### The biaxial strain in the (001) plane at which BaSrZr2O6 (P4/mmm) reaches a set in-plane stress

At which biaxial strain in the (001) plane does the in-plane stress of BaSrZr2O6 (P4/mmm) come to 6.777 GPa, within 0.700 GPa? The search answers this with PET-OMAD-S calculations in UPET. Calculations are available only at -2, -1, +1 and +2 %.

Run 1 is at −2 % and gives −7.923 GPa. A result that is too low calls for a change of setting. The change is chosen because more stretching needs more tensile stress. −1 % is taken next. It yields −3.745 GPa. The last step went the right way but not far enough. The next run is at +1 %, further on. It gives 3.355 GPa. A linear estimate from the last two runs puts the target near +2.0 %. The closest setting that can be used is +2 %. The run there gives 6.354 GPa. The result matches the target of 6.777 GPa within the tolerance. No further run is needed.